The aim is to find which of 11 crystals that contain sulfur has an elastic constant C33 of 86 GPa, to within 1 GPa. The elastic constant C33 is calculated with Stillinger-Weber in LAMMPS 22 Jul 2025, one candidate at a time. Values of the mean nearest-neighbour distance for all candidates, obtained in earlier calculations, are collected in the table below.

\begin{tabular}{lrr}
\hline
candidate & structure & mean nearest-neighbour distance (Å) \\
\hline
Hg6Se5S & P3m1 & 2.61 \\
Zn3Hg3TeSe2S3 & P31m & 2.45 \\
Cd5HgSe3S3 & P3m1 & 2.56 \\
CdS & wurtzite & 2.53 \\
Cd4Hg2Se3S3 & P3m1 & 2.56 \\
Hg3TeS2 & P3m1 & 2.57 \\
ZnHgS2 & P-4m2 & 2.40 \\
Cd8Te3Se4S & R3m & 2.63 \\
ZnCd4Te3S2 & R3m & 2.61 \\
ZnHg2S3 & P3m1 & 2.43 \\
Cd7Se3S4 & R3m & 2.55 \\
\hline
\end{tabular}

Earlier results for crystals that contain sulfur show that those with a larger mean nearest-neighbour distance mostly have a lower elastic constant C33. This trend, which holds for crystals that contain sulfur, guides the choice of candidates.

The first calculation, for Cd5HgSe3S3, yields 109 GPa.

The value is too high. A crystal with a larger mean nearest-neighbour distance is taken next, Hg6Se5S (2.61 Å), and gives 86 GPa.

This is the crystal sought, as its value is close enough to 86 GPa.